# Screening crystals that contain cadmium for a target band gap

Among 10 crystals that contain cadmium, one with a band gap of 2.3 eV, within 0.1 eV, is sought. Calculations use PBE0@PBE in GPAW, one candidate per run. Before the calculations, each structure was relaxed with PBEsol.

Known mean atomic mass for all candidates is listed below.

| candidate | structure | mean atomic mass (u) |
|---|---|---|
| Cd3HgSeS3 | P3m1 | 89 |
| MgZn8CdSe10 | Pm | 72 |
| Cd3Te2S | I-4m2 | 104 |
| Zn2CdS3 | P3m1 | 57 |
| ZnCdSn2O6 | R3 | 51 |
| ZnCd2Se3 | I-4m2 | 88 |
| CdHg2Se3 | C2 | 125 |
| MgZnCd2Te2Se2 | P1 | 91 |
| MgZnCd2S4 | P222_1 | 55 |
| RbYCdN2 | P222 | 63 |

Among crystals that contain cadmium, a higher mean atomic mass has mostly gone with a smaller band gap in earlier results. The search uses this to choose candidates.

1. First run: ZnCdSn2O6, giving 3.6 eV.
2. The value is too high. Cd3HgSeS3, whose mean atomic mass is higher at 89 u, gives 1.9 eV.
3. The result is below target. Next is MgZn8CdSe10, with a lower mean atomic mass of 72 u, giving 3.0 eV.
4. Estimating linearly, the target corresponds to a mean atomic mass of about 83 u. ZnCd2Se3, at 88 u, is run next and gives 2.3 eV.

The target is met within the tolerance, and this crystal ends the search.